This section identifies a crystal among 13 crystals that contain selenium whose volume per atom equals 28.50 Å³ within 0.50 Å³. Each candidate is calculated in turn with PBE+D3 in VASP.

The following table gives the known mean atomic mass of each candidate.

\begin{tabular}{lr}
\hline
candidate & mean atomic mass (u) \\
\hline
BiSb3Te2Se4 (Pm) & 115 \\
ZnSe (rock salt) & 72 \\
Bi2Te2Se (R-3m) & 150 \\
In4TeSeS2 (P3m1) & 91 \\
Ga4TeSeS2 (P3m1) & 69 \\
LiAsSe2 (P4/mmm) & 60 \\
Be3CdSeS3 (R3m) & 39 \\
LiAsSe2 (C2/m) & 60 \\
Zn2SeS (P3m1) & 60 \\
Cd3Hg3Se5S (P3m1) & 114 \\
MgGeSeC (Pmm2) & 47 \\
Al4Se3S (P3m1) & 47 \\
In2SeS (P-6m2) & 85 \\
\hline
\end{tabular}

For crystals that contain selenium, a higher mean atomic mass mostly goes with a larger volume per atom in earlier results. We use this trend to choose the next candidate.

In4TeSeS2 comes first, with a calculated volume per atom of 29.81 Å³. A lower mean atomic mass should lower the result, so we calculate In2SeS, with 85 u, and find 28.45 Å³. The value matches the target of 28.50 Å³ within the tolerance, so this crystal ends the search after two runs.